Biaxial strain in the (111) plane and the birefringence of AlAs (zinc blende)

At which biaxial strain in the (111) plane does the birefringence of AlAs (zinc blende) reach -0.023, within 0.004? PBEsol+D4 calculations in the unnamed plane-wave code are used to find out. Runs are available only at -2, -1, 0, +1 and +2 %.

The search starts at +2 %, where the value is -0.042. The first result, obtained at the outermost setting, is under the target. All remaining settings therefore lie in one direction, and the next run, with 0 %, gives 0.000. A linear estimate from the last two runs puts the target near +1.1 %. The closest setting available is +1 %, and it yields -0.021. This is within the tolerance, and the search ends.